Target: a lattice parameter c of 4.4845 Å ± 0.0007 Å for TaNbC2 (P-6m2). The setting varied is share of C replaced by O, and each run is a MACE-MPA-0 calculation in MACE. The available settings are limited to 0, 6.25, 12.5 and 25 %.

The first run, at 12.5 %, gives 4.4827 Å.

The value is below the target. With only one point the direction is unclear, so 0 % is tried next, giving 4.4887 Å.

On a straight-line estimate the target falls at about 8.8 %, so the next run is at the nearest setting, 6.25 %. It gives 4.4860 Å.

Between the neighbouring settings 6.25 % and 12.5 % the result passes through 4.4845 Å, but no available setting lands within the tolerance. The best is 6.25 %, which gave 4.4860 Å. By linear interpolation the target would be reached at about 9.1 %.